### Search for the strain along [001] under uniaxial stress that gives CaSn3 (Cu3Au type) a target volume per atom

Target: a volume per atom of 26.61 Å³ for CaSn3 (Cu3Au type), within 0.02 Å³, reached by adjusting the strain along [001] under uniaxial stress. Each run is a PBEsol calculation in SIESTA. Only the settings 0, +1, +2 and +3 % can be used for runs.

The search begins at 0 %, which gives 26.35 Å³.

So far the result is too low. It is known that stretching a crystal usually gives it more volume. The next setting was therefore +2 %, which gave 26.55 Å³.

The last two runs, joined by a straight line, point to about +2.6 %. At +3 %, the nearest available, 26.65 Å³ is obtained.

No setting meets the target. The results for the neighbouring settings +2 % and +3 % bracket 26.61 Å³, yet both fall outside the tolerance. +3 % comes closest, at 26.65 Å³. A straight line between the two results reaches the target near +2.6 %.